Finding the biaxial strain in the (10-10) plane at which Mo2C (CdI2 type) reaches the wanted density

The question here is at which biaxial strain in the (10-10) plane the density of Mo2C (CdI2 type) reaches 9.18 g/cm³, within 0.02 g/cm³. I answered it with r2SCAN+rVV10 calculations in the unnamed plane-wave code. I should say that runs are possible at -1.5, -0.75, 0, +0.75 and +1.5 % and at nothing in between.

At 0 %, the first calculation gave 9.10 g/cm³. Up to now the value is too low. It is known that stretching a crystal usually lowers its density. Following that, the search moves on to -1.5 %, where the result is 9.28 g/cm³. The linear estimate from the two latest runs is about -0.67 %. At -0.75 %, the nearest setting available, the result was 9.19 g/cm³. That meets the target within the tolerance, so there was no need to go further. In all, the search used three runs.

The runs described so far are listed below in the order they were made.

| strain (%) | density (g/cm³) |
|---|---|
| 0 | 9.10 |
| -1.5 | 9.28 |
| -0.75 | 9.19 |